Dependence of the lattice parameter c of MgZn2CdSe4 (Cm) on the share of Se replaced by S and search for a target value

For MgZn2CdSe4 (Cm), the share of Se replaced by S is sought at which a lattice parameter c of 7.0670 Å is obtained, with a tolerance of 0.0200 Å. All runs were carried out with PBEsol in GPAW 26.7.0. The settings accessible to the calculations are restricted to 0, 25, 50, 75 and 100 %.

At 75 %, a value of 6.8899 Å is obtained. The result falls short of the target. The direction of change cannot be inferred from one run alone, so a second run is made at 100 %. It gives 6.8164 Å. The straight line through the two latest values crosses the target at roughly 15 %. Accordingly, 25 % is chosen as the nearest available setting, and 7.0633 Å is obtained. This result meets the target within the tolerance. The search was accordingly concluded, three runs having been made in all.